## In search of the right strain along [100] under uniaxial stress: the density of Ni2AsBr (P-4m2)

My question here is simple: what strain along [100] under uniaxial stress brings the density of Ni2AsBr (P-4m2) to 6.311 g/cm³, give or take 0.008 g/cm³? To find out, I ran PBEsol calculations in VASP. The settings available to me were limited to 0, +1.2, +2.4 and +3.6 %.

The first calculation, at +3.6 %, comes out at 6.206 g/cm³. So far the value was too low. It is well established that stretching a crystal usually lowers its density, so the next setting to try was +2.4 %, and it gave 6.247 g/cm³. Fitting a straight line to the last two runs points to about +0.5 %. The nearest setting, 0 %, gives 6.328 g/cm³. 0 % and +2.4 % lie on either side of the target, so +1.2 % is the natural next step. It gives 6.288 g/cm³. No available setting meets the target of 6.311 g/cm³ within the tolerance. It sits between the results for 0 % and +1.2 %, which are neighbours, and the nearer one is 0 % at 6.328 g/cm³. Interpolating linearly between the two puts the target at about +0.5 %.